Among 10 crystals of three elements, one is sought whose mean nearest-neighbour distance is 1.88 Å, within 0.03 Å. Each candidate is calculated in turn, using LDA in VASP.

The table below lists the mean atomic mass of each candidate. These values are already known.

```
candidate  structure  mean atomic mass (u)
TiPb2O4       I4/mmm                    75
BaSn2Bi2       P-3m1                   159
B2SeC          I-42d                    28
Si7SnC8         P3m1                    26
ZrSnS4          Imma                    56
Ga4InP5          R3m                    55
Pt3Se4S2          Cm                   107
Al2SbAs        P-4m2                    63
Zr6FeTe2       P-62m                    95
Zn2CuO3         P3m1                    40
```

For crystals of three elements, a higher mean atomic mass mostly goes with a larger mean nearest-neighbour distance. The search uses this as a guide.

The first calculation is for Zr6FeTe2. Its mean nearest-neighbour distance is 2.76 Å.

The result is too high. The next candidate is Si7SnC8, with a lower mean atomic mass of 26 u. It gives 1.89 Å.

This crystal fits. Two runs were made in all.